**Setting the volume per atom of Mg2Si (antifluorite) through adjustment of the share of Si replaced by Ge**

The question addressed here is which share of Si replaced by Ge gives Mg2Si (antifluorite) a volume per atom of 21.215 Å³, to within 0.020 Å³. Runs are carried out with r2SCAN in VASP. Only the settings 0, 25, 50, 75 and 100 % are available for these runs.

At 100 %, the starting point, the result is 21.479 Å³. The first run was made at one end of the range of settings, and its value came out too high. Only settings on one side of it therefore remain, so 75 % was run next, giving 21.384 Å³. A straight line through the last two runs reaches the target at about 31 %. The nearest available setting is 25 %, which gives 21.203 Å³. This falls within tolerance, so the search is complete after three runs.